This entry finds the biaxial strain in the (001) plane at which the strain normal to the plane of Bi2SeO2 (I4/mmm) reaches 0.67 %, within 0.10 %. Calculations with PBEsol in VASP supply each value. Only the settings -1.6, -0.8, +0.8 and +1.6 % are available for this search.

At +1.6 %, the first calculation gives −1.19 %. The value so far is too low. Since a crystal that is stretched in a plane usually gets thinner across it, the search moves to +0.8 %, which gives −0.60 %.

A straight line through the two latest results meets the target near −0.92 %. The closest available setting is −0.8 %, which gives 0.62 %. This lies within the tolerance, so the search stops here.